Calculations with PBEsol, performed in VASP 6.6.1, were used to establish at which strain along [001] under uniaxial stress the density of HfTiCN (Pm) came to 9.69 g/cm³ within a tolerance of 0.01 g/cm³. The calculations were restricted to -0.8, 0, +0.8 and +1.6 %, and no other settings were available.

The first run, at +1.6 %, gave 9.62 g/cm³. The current value was too low, and because stretching a crystal usually lowers its density, the search turned to the side this implied. At 0 % the result was 9.72 g/cm³. The last two results, joined by a straight line, pointed to roughly +0.48 %. Since +0.8 % was the nearest available setting, the run was made there, giving 9.67 g/cm³. Between the neighbouring settings 0 % and +0.8 % the value passed the target of 9.69 g/cm³, yet both results remained outside the tolerance. Setting +0.8 % gave the closest value, 9.67 g/cm³, and a straight line through the two results reached the target near +0.48 %.